The biaxial strain in the (001) plane required for the density of FeCu2SnS4 (Fmm2) to reach 4.404 g/cm³, within a tolerance of 0.007 g/cm³, is located by a series of PBE runs in VASP. Calculations were restricted to -1.5, 0, +1.5 and +3 %.

At 0 %, a value of 4.449 g/cm³ is obtained. +1.5 % was tried next, because the value so far was too high and stretching a crystal usually lowers its density. It gave 4.402 g/cm³. This result is within the tolerance, so the search was concluded.